Selection of a crystal with a given density from crystals that contain platinum

Objective: identify which of 12 crystals that contain platinum has a density of 13.199 g/cm³, within 0.500 g/cm³. The density is calculated for one candidate at a time with LAK in VASP.

Candidates and their known mean atomic mass:

```
candidate           mean atomic mass (u)
AlPt3 (Cu3Au type)                 153.1
Pt2Si (P6_3/mmc)                   139.4
Al3Pt2 (P-3m1)                      94.2
Pt3Rh (Cu3Au type)                 172.0
Na2Pt (P6_3/mmc)                    80.4
SrPt2PbO6 (P-6m2)                   78.1
FeNi2Pt (C2/m)                      92.1
Al3Pt (P2/m)                        69.0
Rb2PtGe2 (P-3m1)                   102.3
Ga3Pt2 (P-3m1)                     119.9
Cs2PtCl6 (Fm-3m)                    74.8
NiPt3Si4 (Pm)                       94.5
```

The choice is guided by earlier results for crystals that contain platinum: in these, the density is mostly higher where the mean atomic mass is higher. The search begins with Rb2PtGe2, which gives 3.898 g/cm³. Below target. Selecting a higher mean atomic mass: Pt3Rh, mean atomic mass 172.0 u, result 18.253 g/cm³. Joining the last two results by a straight line gives a mean atomic mass of about 147.5 u for the target. The closest candidate left is AlPt3, at 153.1 u, which yields 16.785 g/cm³. Above target. Selecting a lower mean atomic mass: Ga3Pt2, mean atomic mass 119.9 u, result 11.791 g/cm³. The two most recent results, on a straight line, reach the target at a mean atomic mass of approximately 129.3 u. Calculated next: Pt2Si (139.4 u), with 14.894 g/cm³. Search terminated without result. From the results so far and the search rule, the sought crystal should have a mean atomic mass between 119.9 u and 139.4 u. None of the untried candidates falls in this interval. Closest value obtained: 11.791 g/cm³, for Ga3Pt2.